Among 11 crystals of four elements, we look for one with a Debye temperature of 381.32 K within 10.00 K, calculating candidates one at a time with GFN1-xTB in tblite 0.8.0. Known values of mean atomic mass for the candidates are given below.

```
candidate          mean atomic mass (u)
Ti2VCN2 (C2/m)                    31.12
Al2GaAs2P (P1)                    50.75
Al2Ga2As3P (Fmm2)                 56.14
Al4Ga2As5P (Cm)                   54.41
GaIn4As2P3 (R3m)                  77.18
AlGa2In3P6 (Cm)                   58.06
SiGe4Sn2Pb (Pm)                   95.40
NbSi3Ge2C2 (Cm)                   43.31
AlGa2As2P (P3m1)                  57.87
ZrSi4GeN8 (Pm)                    27.73
Ga8GeSnO16 (P-1)                  38.66
```

Since earlier results for crystals of four elements show that a higher mean atomic mass mostly goes with a lower Debye temperature, the choice follows this trend. We start with Al2Ga2As3P, whose Debye temperature comes out as 324.12 K. Being too low, the result calls for a lower mean atomic mass. Al2GaAs2P, with 50.75 u, gives 337.77 K. A straight line through the last two points gives a mean atomic mass of about 33.55 u. We take Ti2VCN2, whose mean atomic mass of 31.12 u is nearest among those left, and obtain 705.27 K. A straight line through the last two results puts the target at a mean atomic mass of about 48.42 u. Of those left, NbSi3Ge2C2 (43.31 u) comes nearest and gives 383.78 K. The search therefore ends here, with this crystal as the one sought.